To find the share of Ni replaced by Al at which NiCuSb2 (P-3m1) has a lattice parameter c of 5.046 Å (within 0.001 Å), calculations were run with PBEsol using VASP. Within this data set, results can only be looked up at 0, 11.11, 16.67 and 25 %.

The search starts at 25 %, where the result is 5.071 Å. The search started at one end of the available settings. That first value is too high, so the remaining candidates all lie on one side, and 11.11 % comes next. Its result is 5.061 Å. The direction was right, but the step was too short. The next run, at 0 %, gives 5.046 Å. This is within the tolerance, and the search ends after three runs.

All runs from this section appear in the table that follows, listed in the order they were made.

\begin{tabular}{lr}
\hline
share replaced (\%) & c (Å) \\
\hline
25 & 5.071 \\
11.11 & 5.061 \\
0 & 5.046 \\
\hline
\end{tabular}